At what biaxial strain in the (001) plane is the maximum zone-centre phonon frequency without LO shift of AlGa2As3 (Imm2) equal to 313.5 cm⁻¹, within 1.0 cm⁻¹? We answer with GFN1-xTB runs in tblite. The search is restricted to -1.6, -0.8, 0, +0.8 and +1.6 %, since no other settings can be run.

Run 1, at 0 %, gives 325.0 cm⁻¹. Too high. A single run does not tell the direction, so we try +0.8 % as well and get 319.1 cm⁻¹.

Drawing a straight line through the last two points puts the target near +1.56 %. We run the nearest setting, +1.6 %, and get 312.9 cm⁻¹. This lies within the tolerance, so the search ends after three runs.